# The band gap of crystals that contain scandium compared with a target value

We look for a crystal with a band gap of 1.747 eV, allowing 0.200 eV, among 14 crystals that contain scandium. One candidate at a time is calculated with r2SCAN in VASP. The crystal structures were relaxed beforehand with PBEsol, a different method from the one used for the values here. For all candidates the mean atomic mass is known beforehand. The table below gives it.

```
candidate,structure,mean atomic mass (u)
ScAlTe2H2,Pmm2,54.86
ScAg,CsCl type,76.41
ScAl3N4,Cm,22.74
ScGa2InN4,Imma,44.41
YScInN3,Imm2,48.45
Sc3GaInN5,Cm,38.94
ScAl2BiO6,P4/mmm,40.39
ScGaB2N4,I-4,24.04
Eu2Sc2As2C,P-6m2,79.38
ScInN2,Pmm2,46.95
LiScZr2O6,C2/m,33.03
KScZr2O6,I-42m,36.25
ScHfB4,Pmmm,44.45
YSc3AlN5,Cm,32.08
```

To choose among the candidates, we use what earlier results for crystals that contain scandium show: a higher mean atomic mass mostly comes with a smaller band gap.

We begin with LiScZr2O6. Its band gap comes out as 3.974 eV.

The value is too high. A higher mean atomic mass should help, so YScInN3 (48.45 u) is next. Its result is 1.616 eV.

The search ends with this crystal, after two runs.